# Target bulk modulus of BP (zinc blende): scan over share of B replaced by Ga

Calculations with PBEsol in VASP were used to find the share of B replaced by Ga giving BP (zinc blende) a bulk modulus of 99 GPa, within 4 GPa. No runs were possible between or beyond the listed settings, which were 0, 25, 50, 75 and 100 %.

A first run at 0 % gave 169 GPa. After the first run at an extreme setting gave a value that was too high, the search was limited to settings on one side. The result for 25 % was 139 GPa. From the last two runs, a linear estimate pointed to about 58 %. At 50 %, the nearest setting available, the result was 117 GPa. A linear estimate from the last two runs put the target at about 70 %. The run was made at 75 %, the nearest available, and gave 99 GPa. This was close enough to 99 GPa, and the search was closed after four runs.